The transverse strain of Ti2V2Si3Ge (Pm) should reach 0.7 % within 0.1 %. The strain along [100] under uniaxial stress is varied to find the point. Method: PBE, program: VASP 6.6.1. The available settings are -2.4, -1.2, +1.2 and +2.4 %. No others can be run.

Starting point: −1.2 %. Result: 0.3 %. Current value: too low. Since a crystal that is stretched in one direction usually shrinks across it, the search moves toward −2.4 %. The run at −2.4 % gives 0.6 %. This is within the tolerance. The search ends here.